Target: mean nearest-neighbour distance of Ge2SiN4 (Cc) at 1.782 Å ± 0.001 Å. Variable: biaxial strain in the (001) plane. Method PET-OMAD-S+D3(BJ), program UPET 0.3.1. Runs are available only at -2.4, -1.2, 0, +1.2 and +2.4 %.

Initial setting 0 %, result 1.775 Å. Because stretching a crystal usually moves its atoms apart, a value that is too low calls for a step toward +2.4 %. Run at +2.4 %: 1.787 Å. Estimate by straight line: +1.4 %. Next run at +1.2 %: 1.782 Å. That meets the tolerance. No further runs needed.